Searching crystals of space group Fddd that contain sulfur for a chosen lattice parameter b

This search goes through 9 crystals of space group Fddd that contain sulfur to find one with a lattice parameter b of 13.25 Å, within 0.10 Å. The lattice parameter b is calculated with PET-MAD-S 1.6 in UPET 0.3.1, one candidate at a time.

We already know the mean atomic mass of all candidates. It is listed below.

| candidate | mean atomic mass (u) |
|---|---|
| Rb2TaAgS4 | 73 |
| Rb2Pd3S4 | 69 |
| Cs2TaAgS4 | 85 |
| K2TaAgS4 | 62 |
| K2LiVS4 | 33 |
| K2NbAgS4 | 51 |
| Na2SO4 | 20 |
| K2AgSbS4 | 55 |
| K2VAgS4 | 46 |

Since earlier results for crystals of space group Fddd that contain sulfur show that a higher mean atomic mass mostly comes with a larger lattice parameter b, the mean atomic mass gives us a hint about where to look.

To start, we calculate Cs2TaAgS4 and obtain 14.16 Å.

That is too high, so next is a crystal with a lower mean atomic mass: Rb2TaAgS4, at 73 u. It gives 13.65 Å.

From the last two results, a linear estimate points to a mean atomic mass of roughly 64 u. We try K2TaAgS4, whose mean atomic mass of 62 u is nearest, and obtain 13.30 Å.

This crystal matches the target, which ends the search after three runs.